Calculations with WC in SIESTA are run on one candidate at a time to find which of 10 crystals of three elements has an elastic constant C13 of 67.2 GPa, within 2.0 GPa.

Below is the volume per atom of each candidate, taken from earlier calculations.

| candidate | structure | volume per atom (Å³) |
|---|---|---|
| CuAsS2 | P3m1 | 18.106 |
| Al2SbAs | R3m | 26.279 |
| LiYS2 | R-3m | 19.782 |
| Zn3TeS2 | I-4m2 | 22.415 |
| AlInAs2 | I-42d | 25.636 |
| GaAlSb2 | P3m1 | 29.382 |
| HgPbS2 | P3m1 | 29.451 |
| RbTlTe2 | P6_3/mmc | 36.755 |
| AlGaBi2 | P3m1 | 32.473 |
| Sr2TiO4 | I4/mmm | 13.474 |

Earlier results suggest that, within crystals of three elements, the elastic constant C13 is mostly lower where the volume per atom is larger. This informs the next choice.

The first candidate is AlInAs2, with an elastic constant C13 of 50.5 GPa. Below target. Next is LiYS2, whose volume per atom is smaller, at 19.782 Å³. It returns 25.4 GPa. The result for LiYS2 moved away from the target, against the rule of thumb, so the volume per atom is not all that counts. The search continues. As the value is below the target, Sr2TiO4 is chosen next for its smaller volume per atom of 13.474 Å³. It yields 83.0 GPa. The last result is too high, so a crystal with a larger volume per atom comes next: CuAsS2, at 18.106 Å³. It gives 67.7 GPa. The result is close enough to the target, and the search among crystals stops here.